## Candidates among crystals of space group P3m1 for a specified maximum zone-centre phonon frequency without LO shift

Using PBE in VASP, I calculate the maximum zone-centre phonon frequency without LO shift of one candidate at a time, looking among 12 crystals of space group P3m1 for a value of 699 cm⁻¹ within 20 cm⁻¹. Known volumes per atom from earlier calculations, one per candidate:

\begin{tabular}{lr}
\hline
candidate & volume per atom (Å³) \\
\hline
Pb3SeS2 & 36.6 \\
YAgSe2 & 28.3 \\
ZnHgTeS & 28.2 \\
Cd2TeSe & 33.0 \\
YGaP2 & 26.1 \\
Al2InSb2As & 29.9 \\
LiYSO & 17.9 \\
Ga2BSbP2 & 20.4 \\
GeSn2C & 22.7 \\
Si3C & 14.8 \\
HgPbSe2 & 35.5 \\
AlGa2Sb3 & 30.1 \\
\hline
\end{tabular}

I rely on a trend from earlier results for crystals of space group P3m1: those whose volume per atom is larger mostly have a maximum zone-centre phonon frequency without LO shift that is lower.

The first candidate is HgPbSe2, and its maximum zone-centre phonon frequency without LO shift comes out as 156 cm⁻¹. Since the value falls short, I move to a smaller volume per atom and choose Si3C (14.8 Å³). The result is 697 cm⁻¹. This crystal fits the requirement. Search complete.